The density of TiTa2NbN4 (R3m) as a function of pressure

Calculations with PET-MAD-S 1.6 in UPET 0.3.1 were used to determine the pressure for which TiTa2NbN4 (R3m) reaches a density of 11.23 g/cm³, within 0.02 g/cm³. The available runs are restricted to 0, 2, 4, 6 and 8 GPa, and intermediate settings were not computed.

The search began at 0 GPa, where the value is 11.06 g/cm³. The value so far is too low, and since pressure raises the density, the next run moved to 2 GPa, which gave 11.15 g/cm³. A linear estimate from the last two runs points to about 3.8 GPa. We used 4 GPa, as near to this as possible, and found 11.24 g/cm³. The result falls within the tolerance, so no further runs are needed. In total the search took three runs.